Among 12 crystals that contain nitrogen, one with an elastic constant C11 of 148.71 GPa within 10.00 GPa is searched for. Each candidate is calculated in turn with PET-OMat-S using UPET. From previous calculations, the formation energy is available for each candidate. These values are given below.

| candidate | formation energy (eV/atom) |
|---|---|
| ScAl2InN4 (P3m1) | −1.04 |
| Al2InN3 (P-3m1) | −0.62 |
| InSbAsN (P3m1) | 0.35 |
| In4As2PN (R3m) | −0.02 |
| In3AsPN (P3m1) | 0.03 |
| YSc2In2N5 (R3m) | −1.01 |
| Hf3SiN4 (Pm-3m) | −1.21 |
| Al2Ga2SbN3 (P3m1) | −0.68 |
| LaAl7N8 (P4/mmm) | −0.94 |
| ZrWN (P3m1) | −0.67 |
| Mn6PtIrN2 (P4/mmm) | −0.33 |
| EuGeN2 (P3m1) | −0.33 |

The choice is guided by a trend seen in earlier results for crystals that contain nitrogen: as the formation energy rises, the elastic constant C11 mostly falls.

An elastic constant C11 of 366.91 GPa is obtained for LaAl7N8, the first candidate. This is too high, so a crystal with a higher formation energy is taken next: Mn6PtIrN2, with −0.33 eV/atom. It gives 153.59 GPa. With two runs made in total, this crystal is identified as the one sought.